## Searching crystals of three elements for a given effective hole mass

Calculations with LDA in GPAW 26.7.0, done one candidate at a time, were used to find which of 9 crystals of three elements has an effective hole mass of 0.285 mₑ, within 0.020 mₑ. The structures had been relaxed with r2SCAN beforehand. Known band gaps from earlier calculations, per candidate:

```
candidate         band gap (eV)
AlBN2 (Pca2_1)            4.515
MgZn3O4 (Cm)              1.282
Al3SbAs2 (I-4m2)          1.046
Al4Sb3As (Amm2)           0.396
Ga2HgSe4 (I-4)            0.852
K3InF6 (Fm-3m)            5.043
SrMgTe2 (R-3m)            1.632
Al4AsP3 (Amm2)            1.273
Ga6AsP5 (C222)            1.381
```

Previous results for crystals of three elements say that a larger band gap mostly means a larger effective hole mass, at least within this group. The search relies on that. The first run, for AlBN2, gives 0.668 mₑ. The result is too high. SrMgTe2, whose band gap is 1.632 eV and so smaller, gives 0.287 mₑ. This crystal meets the target within the tolerance. Total: two runs.